## Maximum zone-centre phonon frequency without LO shift as a criterion for choosing among crystals that contain chlorine

This entry searches 11 crystals that contain chlorine for a maximum zone-centre phonon frequency without LO shift of 135 cm⁻¹, allowing a deviation of 8 cm⁻¹. Each candidate is calculated separately with PBEsol in VASP 6.6.1. Previous calculations have established the volume per atom of all candidates. The values are collected in the table that follows.

```
candidate                   volume per atom (Å³)
RbInBrCl (P4mm)                            29.64
RbCl (rock salt)                           35.02
Rb2PtCl4 (P4/mmm)                          31.57
CaCl2 (Pnnm)                               27.31
NaTlCl3 (Fm-3m)                            32.50
CsZnCl3 (cubic perovskite)                 24.37
K2BrCl (R-3m)                              32.78
La2Br3Cl3 (P-6)                            27.78
ZnCl2 (Pnnm)                               20.30
LiClO3 (P2_1/m)                            13.21
Li2CoCl4 (Cmmm)                            18.27
```

The choice follows a trend seen in earlier results for crystals that contain chlorine, in which a larger volume per atom mostly goes with a lower maximum zone-centre phonon frequency without LO shift. Starting with La2Br3Cl3, one obtains a maximum zone-centre phonon frequency without LO shift of 231 cm⁻¹. Since the value is too high, RbInBrCl is calculated next, its volume per atom (29.64 Å³) being larger. The result is 133 cm⁻¹. This crystal therefore meets the requirement, and the search ends.